A set electron affinity sought among films with (11-20) faces

The question was which of 12 films with (11-20) faces came to an electron affinity of 4.39 eV, within 0.06 eV. Candidates were calculated one after the other with HSE06@PBE in GPAW 26.7.0. The calculations started from structures already relaxed with PBEsol. Values of band gap from earlier calculations, one per candidate:

```
candidate          crystal structure                   film  band gap (eV)
ZnS(11-20)                    P6_3mc                  7.6 Å           3.86
Al2GaInN4(11-20)                P3m1                  4.8 Å           2.20
Ga2In2Sb3P(11-20)                  –  9 Å, P at the surface           1.57
ZnCdSeS(11-20)                   R3m                  8.0 Å           2.70
Al3InN4(11-20)                  P3m1                  4.8 Å           2.27
ZnCdSe2(11-20)                  P3m1                  6.2 Å           2.84
MgTe(11-20)                 wurtzite                 20.5 Å           3.37
MgZn3Se2S2(11-20)               P3m1                  9.8 Å           3.31
ZnGeO3(11-20)                    R-3                  7.5 Å           3.70
AlB2N3(11-20)                   P3m1                  8.2 Å           3.65
Al2AsP(11-20)                    R3m                  9.9 Å           1.50
MgZnTe2(11-20)                   R3m                  6.6 Å           2.56
```

The next candidate was chosen using earlier results for films with (11-20) faces, in which a larger band gap mostly came with a smaller electron affinity.

1. A first calculation on MgZn3Se2S2(11-20) gave an electron affinity of 3.22 eV.
2. Since the value was too low, the next candidate needed a smaller band gap. Ga2In2Sb3P(11-20), at 1.57 eV, was run and gave 3.67 eV.
3. Below target, so the search went to Al2AsP(11-20), whose band gap of 1.50 eV is smaller. Result: 4.41 eV.

The value fell within the tolerance, so the search ended with this crystal.